For GaB3As2N2 (Pmm2), the pressure is varied until the lattice parameter c reaches 5.5251 Å within 0.0020 Å, with each run calculated by rVV10 in VASP. At settings other than 0, 2, 4 and 6 GPa, no runs could be done.

We start at 0 GPa, which gives 5.5397 Å. Up to this point the value was too high. It is known that pressure usually shortens the lattice parameters, so the search moved to 4 GPa and obtained 5.5127 Å.

The last two runs give a linear estimate of about 2.2 GPa. The nearest setting to this is 2 GPa, where the result is 5.5263 Å. This is within the tolerance, so the search ended after three runs.

The runs described so far are summarised below in the order in which they were made.

```
pressure (GPa),c (Å)
0,5.5397
4,5.5127
2,5.5263
```